This search goes through 8 crystals of space group R3m until one reaches a minimum direct gap of 9.026 eV within 0.200 eV. Calculations use G0W0@r2SCAN in VASP, one candidate at a time. The crystal structures were relaxed beforehand with HSE06+D3.

Known values of the mean atomic mass for the candidates:

```json
[
  {"candidate": "GaSe", "mean atomic mass (u)": 74.3},
  {"candidate": "Bi2Te3", "mean atomic mass (u)": 160.2},
  {"candidate": "Mo4Se7S", "mean atomic mass (u)": 80.7},
  {"candidate": "AuCN", "mean atomic mass (u)": 74.3},
  {"candidate": "AgCN", "mean atomic mass (u)": 44.6},
  {"candidate": "InSe", "mean atomic mass (u)": 96.9},
  {"candidate": "CuCN", "mean atomic mass (u)": 29.9},
  {"candidate": "CSO", "mean atomic mass (u)": 20.0}
]
```

Among crystals of space group R3m, a higher mean atomic mass has mostly gone with a smaller minimum direct gap in earlier results. The search uses this to pick candidates.

First, Bi2Te3 is calculated, giving a minimum direct gap of 0.706 eV. Below the target, so the search turns to a lower mean atomic mass. CuCN, at 29.9 u, yields 4.596 eV. Too low. The next candidate, CSO, has a lower mean atomic mass of 20.0 u and gives 9.090 eV. With this result, the sought crystal is found and the search is complete.